## Finding the pressure that gives Al2PN (P3m1) a chosen mean nearest-neighbour distance

We want the mean nearest-neighbour distance of Al2PN (P3m1) to come to 2.0041 Å, within 0.0020 Å, and ask which pressure achieves this. The answer comes from PET-OMat-S calculations in UPET 0.3.1. The choice is restricted to 0, 2.5, 5 and 7.5 GPa, since these are the only settings at which a run can be made.

Starting at 5 GPa, we find 2.0137 Å.

So far the value is too high. Physics gives a clear hint here: pressure usually brings the atoms closer together. Following that hint, we move to 7.5 GPa and obtain 2.0032 Å.

The search is finished, since this value is close enough to 2.0041 Å. It took two runs.

Between the runs, interpolation gives about 7.29 GPa as the setting for exactly 2.0041 Å.